**A search for a wanted band gap among crystals that contain hydrogen**

There are 9 crystals that contain hydrogen to choose from. The aim is a band gap of 2.852 eV, within 0.100 eV. Candidates are calculated one after the other with LDA in Quantum ESPRESSO. The crystal structures had been relaxed beforehand with a different method, PBE+D3(BJ). The table below lists the mean atomic mass of each candidate. These values are already known.

```
candidate  structure  mean atomic mass (u)
CdH2O2         P-3m1                 29.28
InH3O3        P2_1/c                 23.69
SrHCl         P4/nmm                 41.36
LiHO          P2_1/m                  7.98
ScAuH2F2         R3m                 46.99
SrHBr         P4/nmm                 56.18
SrHI          P4/nmm                 71.84
H6CNF            R3m                  5.67
NaBH8O7          P-1                  9.05
```

We use a rule from earlier results for crystals that contain hydrogen. In these crystals, the band gap mostly falls as the mean atomic mass rises. So a higher mean atomic mass points to a smaller band gap.

CdH2O2 is the first candidate. It gives a band gap of 1.458 eV. The result is too low. The search moves to a lower mean atomic mass. The next candidate is NaBH8O7, at 9.05 u. It yields 3.856 eV. A linear estimate suggests a mean atomic mass of about 17.52 u. No remaining candidate is closer to this than InH3O3, at 23.69 u. The calculation gives 2.827 eV. The value meets the target of 2.852 eV. The search ends with this crystal.